Finding the biaxial strain in the (001) plane that gives Y3ScIn2N6 (Pmmm) the wanted mean nearest-neighbour distance

For Y3ScIn2N6 (Pmmm), we look for the biaxial strain in the (001) plane at which the mean nearest-neighbour distance comes to 2.374 Å, allowing 0.001 Å either way. We use PBEsol in Quantum ESPRESSO for each calculation. We can only run the calculations at the following settings: 0, +1, +2 and +3 %. Values in between are not available.

The calculation at 0 % comes first and gives 2.345 Å.

The value so far is too low. Since stretching a crystal usually moves its atoms apart, the next run uses +1 %, and it gives 2.359 Å.

With a straight line through the two latest results, we expect the target near +2.1 %. The nearest setting we have is +2 %, and there we get 2.370 Å.

The last step went the right way but not far enough, so we go further, to +3 %. This gives 2.377 Å.

Neither +2 % nor +3 % gets within the tolerance, even though the target of 2.374 Å lies between their results and no setting lies between them. We take +3 % as the closest, with 2.377 Å. For a rough idea, a straight line between the two results meets the target at about +2.6 %.